**A screen of crystals that contain aluminium by effective hole mass**

The question addressed here is which of 11 crystals that contain aluminium reaches an effective hole mass of 0.29 mₑ, allowing a deviation of 0.03 mₑ. Candidates were calculated singly with PBE in VASP. The geometries were taken from an earlier relaxation performed with PBEsol.

Earlier calculations provide the band gap for every candidate, as given in the following table.

```json
[
  {"candidate": "Al6SbAs2P3 (C2)", "band gap (eV)": 0.98},
  {"candidate": "AlGaIn2Se6 (Cm)", "band gap (eV)": 0.45},
  {"candidate": "AlB3P2N2 (P3m1)", "band gap (eV)": 0.96},
  {"candidate": "MgZnAl4O8 (F-43m)", "band gap (eV)": 4.47},
  {"candidate": "Al2GaBN4 (Pm)", "band gap (eV)": 3.70},
  {"candidate": "GaAlN2 (R3m)", "band gap (eV)": 2.69},
  {"candidate": "Al3As2P (Cc)", "band gap (eV)": 1.47},
  {"candidate": "AlGaAsP (Pm)", "band gap (eV)": 1.17},
  {"candidate": "AlGa5N6 (R3)", "band gap (eV)": 2.30},
  {"candidate": "AlB4N5 (R3m)", "band gap (eV)": 2.69},
  {"candidate": "AlInS3 (R-3)", "band gap (eV)": 1.55}
]
```

In earlier results for crystals that contain aluminium, crystals with a larger band gap have mostly shown a larger effective hole mass. This observation is used to choose among the candidates.

The search begins with AlGaAsP, which gives 0.24 mₑ. The value lies below the target. AlInS3, whose band gap is larger at 1.55 eV, is therefore calculated next and gives 0.71 mₑ. The next candidate is Al3As2P, selected for its smaller band gap of 1.47 eV, since the previous value was too high. Its result is 0.28 mₑ. This is the crystal that was looked for, and the search concludes after three runs.